# Finding the share of Si replaced by Al at which RuWSi (P-62m) reaches a target lattice parameter a

At which share of Si replaced by Al does the lattice parameter a of RuWSi (P-62m) reach 6.272 Å, within 0.007 Å? Calculations with PET-OMat-S in UPET 0.3.1 are used to find it. Calculations are limited to 0, 33.3, 66.7 and 100 %.

Run 1, at 0 %: 6.190 Å. Too low at the extreme setting, so the next run moves inward. At 33.3 % the result is 6.206 Å.

Not yet far enough. The search continues to 100 %, where the result is 6.337 Å. The last two results, joined by a straight line, reach the target at about 67 %. At 66.7 %, the nearest available setting, the result is 6.275 Å. This matches the target within tolerance. Four runs in total.